### Adjusting pressure to reach a target lattice parameter c in AgBiO2 (P4mm)

At which pressure does AgBiO2 (P4mm) have a lattice parameter c of 3.644 Å, to within 0.020 Å? Calculations with PBE+D3(BJ) in GPAW are used to answer this. We can run the calculations at 0, 1.5, 3, 4.5 and 6 GPa, and at no other settings.

The first run, at 6 GPa, gives 3.445 Å. The value so far is too low. Because pressure usually shortens the lattice parameters, the next run uses 4.5 GPa, which gives 3.489 Å. Using a straight line through the two latest results gives about -0.8 GPa, and the run at 0 GPa, the nearest setting, gives 3.686 Å. A straight line through the last two runs reaches the target at about 1.0 GPa. The nearest available setting is 1.5 GPa, which gives 3.606 Å. The search ends without a setting that meets the tolerance. Results for the neighbouring settings 0 GPa and 1.5 GPa bracket 3.644 Å, yet both miss it. Closest is 1.5 GPa, with 3.606 Å, and linear interpolation places the target near 0.8 GPa.